## Reaching a wanted transverse strain in SrTi2PbO6 (P4mm) by adjusting the strain along [110] under uniaxial stress

Our aim is to find the strain along [110] under uniaxial stress at which SrTi2PbO6 (P4mm) has a transverse strain of -0.98 %, within 0.10 %. To this end we carry out a series of PBEsol calculations in VASP 6.6.1. The calculations, however, can be carried out only at -3, -1.5, +1.5 and +3 %, so any answer has to come from among these settings.

Our first run is made at +1.5 % and returns -0.48 %.

To correct a value that is too high, we use the fact that a crystal that is stretched in one direction usually shrinks across it. It points to +3 % as the next setting, for which we find -0.91 %. The result therefore lies close enough to the target of -0.98 %, and we stop after two runs.